### The biaxial strain in the (100) plane required for a prescribed volume per atom in NbPd3 (I4/mmm)

For NbPd3 (I4/mmm), I determine with PET-OMat-S calculations in UPET 0.3.1 the biaxial strain in the (100) plane at which the volume per atom comes to 15.745 Å³ within 0.030 Å³. I could only run calculations at -2.4, -1.2, 0, +1.2 and +2.4 %, so the answer is restricted to these settings.

I start at +1.2 % and obtain 15.796 Å³.

At this point my result was too high. It is known that stretching a crystal usually gives it more volume, so the next setting I chose was 0 %, and it yielded 15.662 Å³. I could not find a setting that reaches 15.745 Å³ within the tolerance. The neighbouring settings 0 % and +1.2 % bracket the target, yet both miss it. I report +1.2 % as the closest, at 15.796 Å³, and a straight line between the two results crosses the target at roughly +0.7 %.